# Finding a crystal with a target density among crystals that contain oxygen

The task is to pick out, from 10 crystals that contain oxygen, one that has a density of 7.06 g/cm³ within 0.20 g/cm³. We calculate the density for a single candidate at a time with r2SCAN+D4, run in VASP 6.6.1. To guide the search, we use the mean atomic mass, which is already known for every candidate and is listed in the following table.

| candidate | structure | mean atomic mass (u) |
|---|---|---|
| Ag3PO3 | R3c | 57.51 |
| SiO2 | P4_12_12 | 20.03 |
| Li4H4SeSO10 | P1 | 15.14 |
| Pr2O3 | P-3m1 | 65.96 |
| AlNO4 | I-4 | 17.50 |
| BaO | rock salt | 76.66 |
| Ag3AsO3 | R3c | 63.79 |
| HgO | Pnma | 108.29 |
| BaBiO3 | C2/m | 78.86 |
| CdO | zinc blende | 64.20 |

Earlier results for crystals that contain oxygen show that those with a higher mean atomic mass mostly have a higher density as well, and we can use this to guide our choice.

We begin with Ag3AsO3, whose density comes out as 7.60 g/cm³.

This is too high, so we next try a crystal with a lower mean atomic mass: Ag3PO3, whose mean atomic mass is 57.51 u. It gives 7.15 g/cm³.

Since this result falls within the tolerance, we have found the crystal that matches 7.06 g/cm³, after two runs.